We want the pressure at which W5MoN6 (P-6m2) has a density of 15.281 g/cm³, to within 0.070 g/cm³. The runs below use PBE in VASP. For this question, the choice is limited to 0, 5, 10 and 20 GPa, since those are the only settings at which runs are possible.

Run 1 is at 0 GPa and yields 14.686 g/cm³. At this point the result is too low. It is known that pressure raises the density. Following that, the next run uses 10 GPa, and the value there is 15.072 g/cm³. The last two runs suggest, by a straight line, a setting of about 15.4 GPa. At 20 GPa, the closest available, the result is 15.426 g/cm³. The target of 15.281 g/cm³ is bracketed by 10 GPa and 20 GPa, two neighbouring settings, and no available setting hits it within the tolerance. We report 20 GPa as the closest, at 15.426 g/cm³. Drawing a straight line between the two results gives a crossing at about 15.9 GPa.